Goal for Cu3Pt (Cu3Au type): find the biaxial strain in the (111) plane that gives a maximum zone-centre phonon frequency without LO shift of 236.3 cm⁻¹, to within 0.5 cm⁻¹. Runs are done in the unnamed plane-wave code at the PBEsol level. We can set up runs at -0.75, 0, +0.75 and +1.5 % and at no other setting.

Run 1, at +0.75 %, yields 237.7 cm⁻¹. With the value above target, the next run goes to +1.5 % to see the trend. It gives 236.2 cm⁻¹.

This meets the target of 236.3 cm⁻¹. Search ends. By interpolation, the 236.3 cm⁻¹ mark falls near +1.450 %.